We ask which of 12 crystals of space group P2/m has a transverse speed of sound of 4.3 km/s, within 0.1 km/s. We compute the transverse speed of sound for one candidate at a time with PBEsol in the unnamed plane-wave code. For each candidate, the mean nearest-neighbour distance is known from previous calculations. These values are shown below.

\begin{tabular}{lr}
\hline
candidate & mean nearest-neighbour distance (Å) \\
\hline
LaLuF6 & 2.261 \\
TiTaMo2 & 2.694 \\
Zn4Te2SeS & 2.643 \\
HfNbMo2N4 & 2.188 \\
HfTiMo2N4 & 2.158 \\
LuYF6 & 2.214 \\
ZrHfMo2N4 & 2.198 \\
Mg2AlIn & 3.022 \\
Pb2SeS & 2.981 \\
TaMoAs4 & 2.562 \\
ScVMo2 & 2.647 \\
TiTaNb2C4 & 2.195 \\
\hline
\end{tabular}

The choice of candidates follows a trend in earlier results for crystals of space group P2/m. There, a larger mean nearest-neighbour distance mostly comes with a lower transverse speed of sound.

We compute ScVMo2 first and obtain 2.6 km/s.

This falls short of the target. The next candidate has a smaller mean nearest-neighbour distance. We choose HfTiMo2N4, with 2.158 Å, which yields 4.7 km/s.

By a linear estimate, the target corresponds to a mean nearest-neighbour distance of about 2.251 Å. LaLuF6, at 2.261 Å, is the nearest remaining choice. It yields 2.4 km/s.

A linear estimate from the last two results suggests a mean nearest-neighbour distance near 2.176 Å. The closest remaining candidate is HfNbMo2N4, with 2.188 Å. Its result is 4.3 km/s.

This lies within the tolerance, so this crystal is the one looked for.